Which of 11 crystals that contain zinc has a volume per atom of 10.1 Å³, to within 0.6 Å³? To answer this, the volume per atom is calculated for one candidate at a time, with vdW-DF-cx in SIESTA. The table below gives the mean atomic mass of each candidate, which is known in advance.

```
candidate              mean atomic mass (u)
ZnPd (R-3m)                            85.9
Zn2Sn3O5 (R-3m)                        56.7
Mg2Zn3CdO6 (Cm)                        37.8
Zn2SeS (P-4m2)                         60.4
MgZnAl2Ga2O8 (Imm2)                    29.4
Zn2SeS (Pmn2_1)                        60.4
ZnSnSeS (R3m)                          73.8
ZnAlGaO4 (Imma)                        32.3
Li2ZnSnS4 (I-4)                        40.8
Sr2ZnCu2S2O2 (I4/mmm)                  51.5
MgZn3Se4 (P3m1)                        67.0
```

Within crystals that contain zinc, earlier calculations suggest that a higher mean atomic mass usually comes with a larger volume per atom. That tendency guides which candidate is tried next. The first candidate is Mg2Zn3CdO6, whose volume per atom comes out as 12.8 Å³. As the result lies above the target, the next choice is MgZnAl2Ga2O8, with a lower mean atomic mass of 29.4 u. It gives 10.2 Å³. This is the crystal that was sought, so the search stops after two runs.